The task is to find, among 11 films that contain titanium, one whose density of states near the Fermi level is 0.510 states/eV per atom within 0.030 states/eV per atom. The density of states near the Fermi level comes from PBEsol calculations in the unnamed plane-wave code, run for one candidate at a time. Here is the mean nearest-neighbour distance of each candidate, taken from earlier calculations:

| candidate | crystal structure | film | mean nearest-neighbour distance (Å) |
|---|---|---|---|
| Ti3Cr2N5(100) | C2/m | 16.7 Å | 1.9792 |
| TiV3Al2C2(11-20) | P3m1 | 4.4 Å | 2.1195 |
| HfTiSi3Ge(100) | C2 | 6.5 Å | 2.5561 |
| Ti3Nb2W5C10(11-20) | – | 8 Å, Nb at the surface | 2.0922 |
| HfTiCN(11-20) | R3m | 9.4 Å | 2.0869 |
| TiSi(010) | – | 12 Å, Ti at the surface | 2.6238 |
| Ti5AlSb2(101) | I4/mcm | 6.9 Å | 2.7047 |
| Ti10Ta5Bi3As2(110) | – | 12 Å, As at the surface | 2.7612 |
| Ti5NbN6(100) | C2/m | 9.0 Å | 2.0462 |
| Ti2ZnSn(110) | Pmmm | 11.8 Å | 2.7739 |
| TiTaWC3(11-20) | P3m1 | 7.7 Å | 2.0812 |

The choice follows a trend seen in earlier results for films that contain titanium: those with a larger mean nearest-neighbour distance mostly have a higher density of states near the Fermi level as well.

The search begins with TiSi(010), which gives 0.695 states/eV per atom.

Too high. The next candidate is HfTiSi3Ge(100), whose mean nearest-neighbour distance is smaller at 2.5561 Å, and it gives 0.576 states/eV per atom.

To bring the value down, the next candidate has a smaller mean nearest-neighbour distance: TiV3Al2C2(11-20) (2.1195 Å). The result is 0.560 states/eV per atom.

The result is above the target, so I moved to a crystal with a smaller mean nearest-neighbour distance, namely TiTaWC3(11-20) at 2.0812 Å. It gives 0.500 states/eV per atom.

That result is within the tolerance of the target, so this is the crystal the search was after.